# Screening gallium vacancies for a wanted defect formation energy

We have 9 gallium vacancies and want the one whose defect formation energy is 5.9 eV, within 0.3 eV. Each candidate gets its own PBE calculation in VASP 6.6.1, one after another.

From earlier calculations we already know the outward shift of the neighbours of each candidate, which is listed here:

```
candidate   crystal structure                                               defect  mean outward shift of neighbours (Å)
GaIn2N3                  P3m1           Ga vacancy (site 1 of 2), cell of 35 atoms                                   0.5
Mg2AlGa3O8                 Cm           Ga vacancy (4-fold site), cell of 27 atoms                                   0.2
Al2Ga4PN5                P3m1           Ga vacancy (site 4 of 4), cell of 35 atoms                                   0.3
ZnGa2Te4                  I-4           Ga vacancy (site 2 of 2), cell of 34 atoms                                  -0.5
Ga4InP5                  Imm2           Ga vacancy (site 1 of 2), cell of 29 atoms                                  -0.2
AlGa3InN5                  Cm           Ga vacancy (site 3 of 3), cell of 29 atoms                                   0.2
Ga4AsPN2                 P3m1  Ga vacancy (next to 3 As and 1 P), cell of 31 atoms                                  -0.3
AgGaS2                  I-42d                         Ga vacancy, cell of 31 atoms                                   0.0
Ga4GeO8                  C2/m           Ga vacancy (6-fold site), cell of 25 atoms                                   0.2
```

What guides the choice is a trend in earlier results for gallium vacancies: where the outward shift of the neighbours is larger, the defect formation energy is mostly higher too.

Beginning with the Ga vacancy in Al2Ga4PN5, we get a defect formation energy of 5.2 eV. We're below the target, so we pick the Ga vacancy in GaIn2N3, whose outward shift of the neighbours of 0.5 Å is larger. That gives 6.0 eV. That settles it: this crystal is the one we were looking for.